Finding the pressure that gives Zr2HfTiO8 (Pmm2) a chosen minimum direct gap

The target is a minimum direct gap of 1.795 eV for Zr2HfTiO8 (Pmm2), within 0.006 eV, and the variable to adjust is the pressure. Each run was a calculation with PBEsol in Quantum ESPRESSO. For this part of the report, the only settings that could be modelled were 0, 3, 6 and 12 GPa.

At 0 GPa, the first calculation gives 1.778 eV. The first run used the setting at one end of the available range, and the value it gave was too low. This meant that only the settings on one side of it were left to try, so the next run used 6 GPa, which gave 1.837 eV. A straight line through the last two runs reaches the target at about 1.7 GPa. The nearest available setting is 3 GPa, which gives 1.807 eV. No setting gave a result within the tolerance. The target of 1.795 eV lies between the results for 0 GPa and 3 GPa, which are neighbouring settings, but neither is close enough. The nearer of the two is 3 GPa, with 1.807 eV, and a straight line between the two results reaches the target at about 1.8 GPa.